The task is to find the pressure at which Nb2Se5 (I4/mmm) has a change in volume per atom of -6.33 %. A deviation of 0.60 % is allowed. Each run is a calculation with PBE, done in GPAW 26.7.0. The allowed settings are 1, 2, 3 and 4 GPa. We cannot run a calculation at any other setting.

We start at 4 GPa. The result is -11.32 %. Step 2. The value from the first run is too low. That run used an end setting, so all remaining settings lie on one side of it. We take 3 GPa next. The result is -7.66 %. We moved in the right direction but fell short. We go on to 2 GPa. The result is -4.90 %. The settings 2 GPa and 3 GPa are neighbours. The target -6.33 % lies between their results, but neither result is within the tolerance. The closest is 3 GPa, with -7.66 %. A straight line between the two results reaches the target at about 2.5 GPa.